At which share of S replaced by Se does the lattice parameter a of HfS2 (single layer) come to 3.723 Å, within 0.007 Å? Calculations with PBE in GPAW are used to answer this. Only the following settings can be computed: 0, 25, 50, 75 and 100 %.

The initial run is at 50 %. It gives 3.709 Å.

A second run at 25 % is needed to establish the direction, since the first value is too low. It gives 3.680 Å.

Reversing direction, the next run is at 100 % and yields 3.773 Å.

The target lies between the results at 50 % and 100 %, so the next run is at 75 %. It gives 3.742 Å.

The search ends without a setting inside the tolerance. Of the two neighbours 50 % and 75 %, which bracket 3.723 Å, the closer result comes from 50 %, with 3.709 Å. Interpolating linearly between them gives about 61 %.